The task was to find, among 9 crystals that contain tantalum, one whose shear modulus was 125.41 GPa within 4.00 GPa. Candidates were calculated one at a time with PET-OMAD-S in UPET.

Values of volume per atom for all candidates were already available from earlier calculations:

\begin{tabular}{lrr}
\hline
candidate & structure & volume per atom (Å³) \\
\hline
TaVS5 & P-1 & 18.40 \\
ScTa3Re2 & Imm2 & 17.68 \\
Sc2TaNbN4 & P3m1 & 10.62 \\
TaNbC2 & P4/mmm & 10.98 \\
TaMoN2 & P-3m1 & 10.21 \\
TiTaW2Mo4 & P4/mmm & 15.60 \\
Ta2NbSi6 & C222 & 14.34 \\
TaRh & P4/mmm & 15.37 \\
ZrHf2TaN4 & R-3m & 11.23 \\
\hline
\end{tabular}

Among crystals that contain tantalum, earlier results had shown that the shear modulus was mostly lower where the volume per atom was larger. We used this to pick candidates.

The first candidate was TaMoN2, with a shear modulus of 208.39 GPa.

This was too high, so the next candidate had a larger volume per atom: TaRh, at 15.37 Å³. It gave 81.04 GPa.

Following a straight line through the last two points to a volume per atom of about 13.57 Å³, we chose Ta2NbSi6 (14.34 Å³). The result was 124.27 GPa.

This was the crystal being looked for, and the search ended there.